The aim here is to find the share of Al replaced by In at which the lattice parameter a of ScAl3O6 (R3) reaches 5.288 Å within 0.030 Å, using PBEsol calculations in VASP. Runs are available at 0, 33.3, 66.7 and 100 % and at no other settings, which means the setting in question can only be one of these.

A first calculation at 0 % yields 4.921 Å. The first run sat at one end of the available settings, and its value came out too low. That left settings on one side only, so the search moved to 66.7 %, which gave 5.275 Å. That is close enough to 5.288 Å to fall within the tolerance, and no further runs were needed.